## Sifting through crystals that contain lanthanum in pursuit of a given elastic constant C11

The task is to find, among 14 crystals that contain lanthanum, one with an elastic constant C11 of 175.9 GPa, give or take 10.0 GPa. Candidates are calculated one by one with MACE-MPA-0 in MACE.

Earlier calculations already give the mean nearest-neighbour distance of each candidate, as the table below shows.

| candidate | structure | mean nearest-neighbour distance (Å) |
|---|---|---|
| LaAgTeO | P3m1 | 2.4686 |
| La4Zr2SiO12 | R-3 | 2.0541 |
| LaNiBP | P4/nmm | 2.2517 |
| LaTlTe2 | R-3m | 3.3248 |
| KLaRu2Se6 | P4/mmm | 2.6444 |
| KLaGeO4 | P4/nmm | 2.1262 |
| K2La2Si3O10 | I4/mmm | 1.9587 |
| LaTiPb | P6_3/mmc | 3.1060 |
| LaScAl2O6 | P-3m1 | 1.9452 |
| LaIrPb2O6 | R-3 | 2.1472 |
| LaPb3 | Cu3Au type | 3.5057 |
| NaLaTi2O6 | Fm-3m | 2.1136 |
| LaYSc2O6 | Fm-3m | 2.1904 |
| KLaTa2O6 | P4/mmm | 2.1835 |

For crystals that contain lanthanum, past results indicate that the mean nearest-neighbour distance and the elastic constant C11 tend to move in opposite directions. A larger mean nearest-neighbour distance therefore points to a lower elastic constant C11, which informs the next choice.

For La4Zr2SiO12, the first crystal calculated, the elastic constant C11 is 268.2 GPa.

The last result is too high. Going to a larger mean nearest-neighbour distance means KLaRu2Se6, with 2.6444 Å, and its result is 77.6 GPa.

Joining the last two results with a straight line gives a mean nearest-neighbour distance of about 2.3400 Å for the target, and among the remaining crystals LaNiBP (2.2517 Å) lies nearest. Its result is 171.1 GPa.

That settles it: this is the crystal that meets the target of 175.9 GPa.